Matching a prescribed formation energy within crystals of space group Pnma

Calculations with PET-OMAD-S in UPET 0.3.1, carried out for one candidate at a time, are used to find which of 12 crystals of space group Pnma has a formation energy of -1.015 eV/atom within 0.050 eV/atom. Earlier calculations give the mean nearest-neighbour distance of each candidate, as listed in the following table.

| candidate | mean nearest-neighbour distance (Å) |
|---|---|
| LaLuS3 | 2.6712 |
| PtGe | 2.4872 |
| AuAsS | 2.3400 |
| CuAgS | 2.3151 |
| ReP3 | 2.2474 |
| InPd2 | 2.7166 |
| PdSi | 2.4355 |
| TiAl | 2.7075 |
| PdSn | 2.6554 |
| TiSe | 2.5140 |
| MgInBr3 | 2.7455 |
| TiPtSi | 2.4608 |

Earlier calculations on crystals of space group Pnma indicate that mean nearest-neighbour distance and formation energy mostly move in opposite directions: a larger mean nearest-neighbour distance usually accompanies a lower formation energy. The candidates are chosen accordingly.

The initial calculation, for AuAsS, yields 0.066 eV/atom. A result above the target calls for a crystal with a larger mean nearest-neighbour distance. The next candidate, TiAl (2.7075 Å), gives -0.366 eV/atom. As the result exceeds the target, the next candidate has a larger mean nearest-neighbour distance. This is MgInBr3, at 2.7455 Å, which gives -1.263 eV/atom. A linear estimate from the last two results puts the target near a mean nearest-neighbour distance of 2.7350 Å. The nearest remaining candidate is InPd2, at 2.7166 Å, which yields -0.533 eV/atom. The search ended without a match. The results so far and the rule that guided the search place the wanted crystal at a mean nearest-neighbour distance between 2.7166 Å and 2.7455 Å, but none of the untried candidates lies in that range. The closest result was that of MgInBr3, at -1.263 eV/atom.